### Searching crystals that contain gallium for a target volume per atom

This search covered 15 crystals that contain gallium and sought a volume per atom of 10.7 Å³, within 0.6 Å³. Each candidate was calculated individually with PET-OMAD-S using UPET.

The mean atomic mass, already known for every candidate, is listed in the following table.

```
candidate	structure	mean atomic mass (u)
Zn3GaInO6	R3m	43.33
AlGa4InN6	P3	42.06
GaB2AsN2	P3m1	32.38
Ga3Rh	Cu3Au type	78.02
AlGaIn2As4	Pmm2	78.25
Al3GaIn4N8	P3m1	45.13
GaInAsP	Pm	72.61
VGaC2	Cm	36.17
Al4Ga2As3N3	P3m1	42.85
Sc3Ta3AlGaN2	Amm2	80.24
ZrGa3	I4/mmm	75.10
Al4Ga2Sb5N	P3m1	72.52
Ga3InAs4	Pmm2	77.96
Ga5Sb2As3	Cm	81.69
GaCuO2	P6_3/mmc	41.32
```

Candidates were chosen according to earlier findings for crystals that contain gallium, in which a higher mean atomic mass mostly accompanied a larger volume per atom.

1. The search started with Sc3Ta3AlGaN2 and obtained 15.2 Å³.
2. To lower the result, we selected Al4Ga2Sb5N, whose mean atomic mass of 72.52 u was lower, and obtained 25.9 Å³.
3. Contrary to the guiding tendency, the result for Al4Ga2Sb5N moved away from the target. Factors other than the mean atomic mass evidently played a role, and the search continued. To lower the result, we selected GaB2AsN2, whose mean atomic mass of 32.38 u was lower, and obtained 10.3 Å³.

This crystal was accordingly the one sought, and no further candidates were examined after three runs.